The minimum direct gap of Cu2SiSeS2 (Imm2) depends on the thickness of a film with (010) faces. We seek the setting that gives 0.743 eV, within 0.006 eV, using calculations with mBEEF in VASP. Before these calculations, the structures were relaxed with a different method, HSE06. Runs may be carried out at 5.5, 11, 16.5 and 22 Å, and at no other settings.

A first calculation at 16.5 Å gives a value of 0.756 eV. This value is too high. One run alone cannot show which way to go, so we next calculate at 22 Å, with the result 0.741 eV. This agrees with the target within the tolerance, and the search concludes.